## Finding the biaxial strain in the (001) plane that gives ZrSnPb2O6 (Pmm2) a chosen minimum direct gap

Problem: find the biaxial strain in the (001) plane for which the calculated minimum direct gap of ZrSnPb2O6 (Pmm2) lies within 0.008 eV of 3.052 eV. Method: MS1, in VASP 6.6.1. A relaxation with HSE06 preceded these calculations and provided the crystal structures. Only the following settings are available for runs: -1, 0, +1 and +2 %.

Starting at 0 %, we find 3.067 eV. The first value lies above the target. To learn which way to move, we add a run at −1 %, giving 3.099 eV. Since the value moved the wrong way, the next setting is +1 %, on the other side. The result is 3.029 eV. Between 0 % and +1 %, which are adjacent settings, the result crosses the target of 3.052 eV. Neither of them is within the tolerance, however. Of the two, 0 % comes closest with 3.067 eV. Drawing a straight line between the two results, we would expect the target at about +0.4 %.

It helps to see all the runs together. The table gives them in the order in which they were done.

```
strain (%)  minimum direct gap (eV)
0                             3.067
−1                            3.099
1                             3.029
```